For WPI (P-6m2), we search for the pressure that brings the lattice parameter c to 11.92 Å within 0.01 Å. Each run is a PBE+D3(BJ) calculation in VASP. The choice is limited to 0, 2, 4 and 8 GPa. Runs at other settings are not possible.

The search begins at 0 GPa, with a result of 12.19 Å.

The result so far is too high, and pressure usually shortens the lattice parameters. On that basis the search continues with 2 GPa, which returns 12.11 Å.

The last two points, joined by a straight line, suggest about 6.7 GPa. We take the nearest available setting, 8 GPa, which gives 11.92 Å.

The result lies within the tolerance, which completes the search after three runs.